The question was at which biaxial strain in the (10-10) plane the volume per atom of Cd5SeS4 (R3m) reaches 27.14 Å³, within 0.04 Å³. We answered it with SevenNet-l3i5 calculations in SevenNet 0.13.0. Calculations could be set up at -1.6, -0.8, 0, +0.8 and +1.6 % and at no other settings.

At 0 %, the first calculation gave 26.92 Å³.

Because stretching a crystal usually gives it more volume and the last result was too low, the next setting followed directly: +0.8 %. Its run gave 27.11 Å³.

This was within the tolerance, so the search ended after two runs.